For WMoSe3S (P3m1), I searched for the strain along [11-20] under uniaxial stress that gives a minimum direct gap of 1.08 eV, within 0.01 eV. The runs used GFN1-xTB in tblite. The runs are limited to -1.6, -0.8, 0, +0.8 and +1.6 %.

I started at 0 %. That gives 1.01 eV. The value is below the target. With a single run the direction is unclear, so I tried +0.8 %. That gives 0.97 eV. From the last two runs, a linear estimate gives about −1.40 %. The closest available choice is −1.6 %. The result there is 1.08 eV. This is close enough to 1.08 eV. The search ends after three runs.